## Finding the strain along [100] under uniaxial stress at which BN (Fmm2) reaches a target minimum direct gap

The goal is a minimum direct gap of 5.214 eV for BN (Fmm2), within 0.007 eV, by adjusting the strain along [100] under uniaxial stress. The runs below were done with r2SCAN+rVV10 in VASP 6.6.1. Runs can be set up at -2.4, -1.2, 0, +1.2 and +2.4 %, but not at any setting other than these.

At 0 % the result is 5.178 eV. That is too low, and from one run alone it is not clear which way to go, so a second run is made at -2.4 %. It gives 5.251 eV.

Fitting a straight line to the last two runs gives roughly -1.2 %. Taking the nearest available setting, -1.2 %, the result is 5.214 eV. That counts as a match for the target, and the search is finished after three runs.

Below is a summary of the runs discussed so far, listed in the order they were done.

\begin{tabular}{lr}
\hline
strain (\%) & minimum direct gap (eV) \\
\hline
0 & 5.178 \\
-2.4 & 5.251 \\
-1.2 & 5.214 \\
\hline
\end{tabular}